For HfSi2SnO8 (I-4m2) we are looking for the biaxial strain in the (110) plane that gives a band gap of 2.87 eV, with a tolerance of 0.02 eV. The calculations use PBE in CP2K 2026.2. The geometry of each crystal comes from an earlier relaxation with PBEsol. The settings we can run are -2, -1, 0, +1 and +2 %, and those are the only ones available to us.

Starting at 0 %, we get 2.77 eV. That falls short of the target. Since one run can't show the direction, we also try +1 %, which gives 2.66 eV.

A straight line through the two most recent points crosses the target at about -0.9 %. Running at the nearest setting, -1 %, gives 2.87 eV. Close enough, so no further runs are needed.